### Finding a crystal with a given elastic constant C11 among crystals that contain boron

This search looks through 13 crystals that contain boron for an elastic constant C11 of 203 GPa, within 20 GPa. I ran PET-OMAD-S calculations in UPET 0.3.1 for one candidate after another.

I start from the formation energy of the candidates, which earlier calculations have already determined. The values are listed below.

<table>
<tr><th>candidate</th><th>formation energy (eV/atom)</th></tr>
<tr><td>HfNbB4 (P6/mmm)</td><td>-0.93</td></tr>
<tr><td>Sc6SnB2Sb (P4/mmm)</td><td>-0.67</td></tr>
<tr><td>HfNb3B8 (P6/mmm)</td><td>-0.86</td></tr>
<tr><td>Ga5BP2N4 (P3m1)</td><td>-0.41</td></tr>
<tr><td>NaBS2 (R3m)</td><td>-0.34</td></tr>
<tr><td>Ag4BN2Cl (P4/mmm)</td><td>0.19</td></tr>
<tr><td>Au4BN2Cl (P4/mmm)</td><td>0.50</td></tr>
<tr><td>AuBS2 (I-42d)</td><td>-0.14</td></tr>
<tr><td>SrB2C2 (I4/mcm)</td><td>-0.31</td></tr>
<tr><td>In2BP3 (P3m1)</td><td>0.11</td></tr>
<tr><td>YRh3B (Pm-3m)</td><td>-0.79</td></tr>
<tr><td>B5Sb4As (R3m)</td><td>0.32</td></tr>
<tr><td>B3P2N (P3m1)</td><td>-0.31</td></tr>
</table>

I guide the choice by a trend seen in earlier results for crystals that contain boron: those with a higher formation energy mostly have a lower elastic constant C11.

My first calculation was for Au4BN2Cl. It gave 133 GPa.

Since the value falls short of the target, I took B5Sb4As, whose formation energy is lower at 0.32 eV/atom. The result was 206 GPa.

With this result inside the tolerance, I have found the crystal, after two runs.